We look for the biaxial strain in the (0001) plane at which LaCl3 (P6_3/m) has a density of 4.163 g/cm³, within 0.010 g/cm³. The runs use PBEsol in VASP. Admissible settings: -4.5, -3, -1.5 and 0 %. No intermediate values can be computed.

First run: 0 %, result 3.954 g/cm³. The current result is too low. It is known that stretching a crystal usually lowers its density. The search therefore moves to −1.5 %, which yields 4.024 g/cm³. From the last two runs, a straight line puts the target near −4.5 %. Taking the closest setting, −4.5 %, gives 4.168 g/cm³. The deviation from the target 4.163 g/cm³ is within the tolerance. The search ends here.